I look among 13 crystals that contain ruthenium for one with a net spin moment per atom of 4.918 μB within 0.050 μB, calculating each candidate in turn with PBE+U in VASP 6.6.1. From earlier calculations, I already have the volume per atom for every candidate:

<table>
<tr><th>candidate</th><th>structure</th><th>volume per atom (Å³)</th></tr>
<tr><td>Ca3FeRuO6</td><td>R-3c</td><td>12.3</td></tr>
<tr><td>Gd2In14Tl2Ru7</td><td>Cmmm</td><td>22.2</td></tr>
<tr><td>EuIrRuP2</td><td>P3_221</td><td>18.4</td></tr>
<tr><td>GdRuSi3</td><td>Pm-3m</td><td>16.5</td></tr>
<tr><td>Cd2FeRuO6</td><td>Cmcm</td><td>17.6</td></tr>
<tr><td>Ba3FeRuO6</td><td>R-3c</td><td>15.7</td></tr>
<tr><td>Eu2Ga10RuOs2</td><td>P4/mbm</td><td>17.9</td></tr>
<tr><td>Sr6MnRu2O12</td><td>C2/m</td><td>14.2</td></tr>
<tr><td>Sr4CrRuO8</td><td>Cmmm</td><td>13.9</td></tr>
<tr><td>EuGa3Ru6Ge</td><td>P-6m2</td><td>16.3</td></tr>
<tr><td>Eu2Ga2Co9Ru6</td><td>R-3m</td><td>14.3</td></tr>
<tr><td>Ba2MnRuO6</td><td>C2/m</td><td>13.9</td></tr>
<tr><td>Gd6GaRu2</td><td>Immm</td><td>26.2</td></tr>
</table>

In earlier results for crystals that contain ruthenium, the net spin moment per atom mostly rises with the volume per atom, so a larger volume per atom points to a larger net spin moment per atom. I picked candidates on that basis.

For EuIrRuP2, the first candidate, I get 1.402 μB. That is too low, so I take a crystal with a larger volume per atom next: Gd6GaRu2, with 26.2 Å³. It gives 4.893 μB. It matches the target of 4.918 μB, so the search ends with this crystal.